The volume per atom of Mg2CrMoO8 (Amm2) as a function of strain along [100] under uniaxial stress

The aim was to find the strain along [100] under uniaxial stress at which the volume per atom of Mg2CrMoO8 (Amm2) came to 13.12 Å³, within 0.01 Å³. The runs used PET-OMat-S in UPET. Only a fixed set of settings was available for the simulations: -2.25, -1.5, -0.75 and 0 %.

The first run, at -1.5 %, gave 13.04 Å³. The value so far was too low. Since stretching a crystal usually gives it more volume, the next run used 0 %, which gave 13.17 Å³.

Fitting a straight line to the last two runs gave an estimate of about -0.58 %. The closest available setting was -0.75 %, and it yielded 13.11 Å³. This matched 13.12 Å³ closely enough, and the search was complete.